Matching a minimum direct gap within crystals that contain gallium

Target: a minimum direct gap of 3.69 eV ± 0.10 eV, among 12 crystals that contain gallium. Each minimum direct gap is calculated individually with PBE in ABINIT. All calculations start from structures relaxed with PBEsol. The mean atomic mass is available for each candidate beforehand:

| candidate | structure | mean atomic mass (u) |
|---|---|---|
| Sc3GaN4 | Cmmm | 33 |
| GaIn2P3 | I-4m2 | 65 |
| AlGaInP3 | P3m1 | 51 |
| YGa3N4 | P3m1 | 44 |
| Al5GaN6 | P3m1 | 24 |
| MgGa2GeN4 | Pmm2 | 37 |
| K2GaAgF6 | Fm-3m | 37 |
| AlGa2As3 | I-4m2 | 65 |
| Ga3AlN4 | P3m1 | 37 |
| AlGaIn2S6 | P-6m2 | 52 |
| InGaZnO4 | R3m | 45 |
| AlGaB2N4 | R3m | 22 |

The choice of candidate follows a trend seen in earlier results for crystals that contain gallium: a higher mean atomic mass mostly comes with a smaller minimum direct gap.

The first candidate is MgGa2GeN4, with a minimum direct gap of 1.08 eV.

Too low. The next candidate, AlGaB2N4, has a lower mean atomic mass of 22 u and gives 3.66 eV.

With this result, the sought crystal is found and the search is complete.